The task: find the biaxial strain in the (001) plane that gives AlGa4InSb6 (Cm) an in-plane stress of −2.1 GPa, within 0.3 GPa. We use r2SCAN in VASP. The available runs use -3, -1.5, +1.5 and +3 %, and nothing lies in between.

A first run at +3 % returns 2.6 GPa. So far the value is too high. We know that more stretching needs more tensile stress. This points to −1.5 % as the next setting, and it yields −1.5 GPa. We continue in the same direction to −3 %, since the last step did not go far enough. The result is −3.2 GPa. The search ends without a setting that fits. The results for the neighbours −3 % and −1.5 % enclose the target of −2.1 GPa, but each misses it by more than the tolerance. The best available choice is −1.5 %, which gives −1.5 GPa, while a straight line between the two points reaches −2.1 GPa at about −2.0 %.